### Which biaxial strain in the (0001) plane gives the wanted mean nearest-neighbour distance for GaInSb2 (R3m)

The mean nearest-neighbour distance of GaInSb2 (R3m) should come to 2.7236 Å, within 0.0020 Å. I searched for the biaxial strain in the (0001) plane that does this, using TPSS in VASP 6.6.1. The calculations can only be done at -2.4, -1.2, 0, +1.2 and +2.4 %, so those are the values to pick from.

At +2.4 %, the result was 2.7465 Å. The value is too high. From physics, stretching a crystal usually moves its atoms apart. So the next run uses 0 %. The result is 2.7226 Å. This lies within the tolerance of the target. The search took two runs.